Determination of the strain along [11-20] under uniaxial stress that yields a prescribed mean nearest-neighbour distance in Cs6Cl4O (R-3c)

At which strain along [11-20] under uniaxial stress does the mean nearest-neighbour distance of Cs6Cl4O (R-3c) come to 3.0506 Å, within 0.0002 Å? This is determined below with PET-OMAD-S in UPET. The settings considered here are restricted to -1.6, -0.8, 0, +0.8 and +1.6 %.

An initial run is made at 0 % and results in 3.0480 Å. It is known that stretching a crystal usually moves its atoms apart. With the current value too low, the calculation was therefore repeated at +1.6 %, which yielded 3.0510 Å. The target is bracketed by 0 % and +1.6 %. At +0.8 %, which lies in between, 3.0498 Å is obtained. The target of 3.0506 Å lies between the results for the neighbouring settings +0.8 % and +1.6 %, but neither result falls within the tolerance. The closest is +1.6 %, with 3.0510 Å. Linear interpolation between the two results places the target at about +1.33 %.